For YTlAu2 (Heusler), a mean nearest-neighbour distance of 3.050 Å is wanted, with a tolerance of 0.001 Å. The pressure is changed from run to run, and the mean nearest-neighbour distance is calculated each time with r2SCAN in VASP. For this question, the settings at which runs can be carried out are 0, 0.5, 1 and 1.5 GPa, and no others.

First, the calculation is run at 1 GPa, giving 3.038 Å. So far the result is too low. It is known that pressure usually brings the atoms closer together. Accordingly, 0.5 GPa is tried next, and 3.044 Å is obtained. By a linear estimate through the last two points, about 0.00 GPa would be needed. The run is therefore made at 0 GPa, the nearest available setting, and gives 3.050 Å. The result is close enough to the target, 3.050 Å, and no further runs are needed. In total, three runs were made.

For reference, every run made so far is given below, in order.

<table>
<tr><th>pressure (GPa)</th><th>mean nearest-neighbour distance (Å)</th></tr>
<tr><td>1</td><td>3.038</td></tr>
<tr><td>0.5</td><td>3.044</td></tr>
<tr><td>0</td><td>3.050</td></tr>
</table>